# Searching crystals that contain molybdenum for a target density of states near the Fermi level

The aim is to find, among 13 crystals that contain molybdenum, one with a density of states near the Fermi level of 0.82 states/eV per atom, to within 0.02 states/eV per atom. Candidates are calculated one after another with PBEsol, using VASP 6.6.1. The table below collects the mean nearest-neighbour distance for every candidate, as found in earlier calculations.

```
candidate           mean nearest-neighbour distance (Å)
TaCrMo2N4 (P-6m2)                                2.1223
PtWMo2 (P4/mmm)                                  2.7680
TiRu6Mo (P4/mmm)                                 2.6811
NbMoN2 (Pmm2)                                    2.1877
W4MoC5 (Cm)                                      2.1876
NbAl6Mo (Cmmm)                                   2.6826
Pt2WMo (Pm)                                      2.7290
Al6WMo (P4/mmm)                                  2.6834
MoSiAs (P4/nmm)                                  2.5494
Fe2NiMo2Si4 (P3m1)                               2.3281
TaNbMo2 (Imm2)                                   2.7354
Mo3Ge (Pm-3n)                                    2.5284
AlIrMo2 (P4/mmm)                                 2.7416
```

To choose among the candidates, we use what earlier results show for crystals that contain molybdenum: a larger mean nearest-neighbour distance mostly comes with a higher density of states near the Fermi level.

Candidate 1 is MoSiAs. The calculation gives 0.57 states/eV per atom. The value falls short, so the next choice is PtWMo2, with a larger mean nearest-neighbour distance of 2.7680 Å. It comes out at 0.81 states/eV per atom. This crystal is the one that was looked for, so the search stops here.